We seek the biaxial strain in the (11-20) plane for which the density of Co3Sn2S2 (R-3m) equals 7.97 g/cm³ within 0.01 g/cm³. The calculations are done with LDA using CP2K. Only the settings -3, -2, -1 and 0 % were available for the runs.

Run one is at 0 %, with a result of 7.71 g/cm³. The value obtained so far is too low. Since stretching a crystal usually lowers its density, the search moves to -1 %. This run gives 7.80 g/cm³.

Fitting a straight line to the last two runs points to about -2.9 %. We take -3 % as the nearest option. The result is 7.97 g/cm³. This value meets the target of 7.97 g/cm³ within the tolerance. The search is complete.